Tuning the density of IrSi (Pnma) by share of Ir replaced by Co

Exercise: at which share of Ir replaced by Co does the density of IrSi (Pnma) reach 6.2 g/cm³, within 0.3 g/cm³? Calculations with PBE+rVV10L in VASP 6.6.1 answer this. Only the settings 0, 25, 50 and 100 % can be used for runs.

We begin at 25 % and obtain 11.4 g/cm³. This is too high, and one run cannot show which way to go, so a second run is made at 0 %. It gives 12.8 g/cm³.

That went the wrong way, so the next setting is 100 %, across from the earlier runs. It yields 6.3 g/cm³. This lies within the tolerance, so the search ends after three runs.